Which of 12 crystals of space group P3m1 that contain germanium has a density of 4.981 g/cm³, within 0.300 g/cm³? To answer this, the density is calculated candidate by candidate at the PBEsol level using Quantum ESPRESSO. The mean atomic mass, already known for every candidate, is listed below.

\begin{tabular}{lr}
\hline
candidate & mean atomic mass (u) \\
\hline
Si7GeSnC7 & 29.5 \\
NiPtGe3 & 94.3 \\
Ge2Pb9C & 168.5 \\
Ni3PdSiGe & 63.9 \\
Ge6SnC & 70.8 \\
SiGe7 & 67.1 \\
GeSiC2 & 31.2 \\
BaAlGeH & 59.5 \\
Zr4Ge3Sn & 87.7 \\
GeSn & 95.7 \\
InNi2Au2Pd2Ge & 114.0 \\
NiAuPdGe & 108.7 \\
\hline
\end{tabular}

Earlier results for crystals of space group P3m1 that contain germanium indicate that those with a higher mean atomic mass mostly also have a higher density, and this trend guides the choice of candidates.

We begin with GeSiC2, for which the density is 4.668 g/cm³. Since the result lies below the target, the next candidate should have a higher mean atomic mass. The choice is BaAlGeH (59.5 u), giving 4.773 g/cm³. This crystal thus satisfies the target, and the search ends after two runs in total.